The longitudinal speed of sound of crystals of space group Cmcm that contain oxygen and a search for a target value

There are 9 crystals of space group Cmcm that contain oxygen to choose from. The aim is a longitudinal speed of sound of 4.27 km/s, within 0.10 km/s. Candidates are calculated one after the other with SevenNet-l3i5 in SevenNet 0.13.0.

For each candidate, earlier calculations provide the mean nearest-neighbour distance. The table collects these values.

| candidate | mean nearest-neighbour distance (Å) |
|---|---|
| MgGe2O5 | 1.885 |
| ZnGe2O5 | 1.884 |
| SrZnTeO | 2.369 |
| CaIrS2O | 2.282 |
| Hf2ZnO5 | 2.023 |
| YBiSeO2 | 2.494 |
| CaHf2O5 | 2.060 |
| MgHf2O5 | 2.026 |
| ZnSi2O5 | 1.741 |

For crystals of space group Cmcm that contain oxygen, earlier results link mean nearest-neighbour distance and longitudinal speed of sound. When the mean nearest-neighbour distance is larger, the longitudinal speed of sound is mostly lower. This guides the search. We start with Hf2ZnO5. The calculation gives 5.39 km/s. The result is too high. The search moves to a larger mean nearest-neighbour distance. The next candidate is CaIrS2O, at 2.282 Å. It yields 4.34 km/s. The result lies within the tolerance. So this is the crystal sought.